## Which of the antimony-doped crystals has the wanted change in volume per atom

Using UPET 0.3.1 with PET-OMAD-S, the change in volume per atom is calculated for one of 16 antimony-doped crystals after another, until one comes within 0.10 % of −0.73 %.

The table below lists the distance to the site's neighbours of each candidate, taken from earlier calculations.

| candidate | crystal structure | defect | mean distance to neighbours (Å) |
|---|---|---|---|
| Si3Sn | P-6m2 | Sb-doped, cell of 32 atoms | 2.62 |
| Si5Ge | C2/m | Sb-doped, cell of 36 atoms | 2.58 |
| TiTa2Si2 | P4/mbm | Sb-doped, cell of 30 atoms | 2.71 |
| Ni4Si3Ge | R3 | Sb-doped, cell of 32 atoms | 2.60 |
| RuSi | P2_13 | Sb-doped, cell of 32 atoms | 2.79 |
| Si3Ge3Sn2 | Cm | Sb-doped, cell of 32 atoms | 2.72 |
| Na2Ge3P3 | C2/m | Sb-doped, cell of 48 atoms | 2.65 |
| MgPb2 | P-6m2 | Sb-doped, cell of 24 atoms | 3.30 |
| Ti2SiGe | C2/m | Sb-doped, cell of 28 atoms | 2.92 |
| Ge4Sn | R3m | Sb-doped, cell of 30 atoms | 2.65 |
| CdPbTeSe | R3m | Sb-doped, cell of 28 atoms | 3.04 |
| IrSn2 | fluorite | Sb-doped, cell of 24 atoms | 2.72 |
| KBi2 | cubic Laves | Sb-doped, cell of 24 atoms | 3.30 |
| Ge3Sn3N8 | C2 | Sb-doped, cell of 28 atoms | 2.00 |
| Ti4Si5Ge3 | C2 | Sb-doped, cell of 36 atoms | 2.77 |
| CsBi2 | cubic Laves | Sb-doped, cell of 24 atoms | 3.37 |

Among antimony-doped crystals, a larger distance to the site's neighbours has mostly gone with a smaller change in volume per atom in earlier results. That is a useful guide for picking the next candidate.

1. The first crystal calculated is Sb-doped Ge4Sn. Its change in volume per atom is 0.49 %.
2. That is above the target. Next comes Sb-doped CdPbTeSe, with a larger distance to the site's neighbours of 3.04 Å, and it gives −0.34 %.
3. Too high. Moving to a larger distance to the site's neighbours, the next choice is Sb-doped MgPb2 (3.30 Å), which yields −0.40 %.
4. Since the result is above the target, a crystal with a larger distance to the site's neighbours comes next. Sb-doped CsBi2, at 3.37 Å, gives −0.71 %.

This is the crystal that was being looked for, so the search ends here.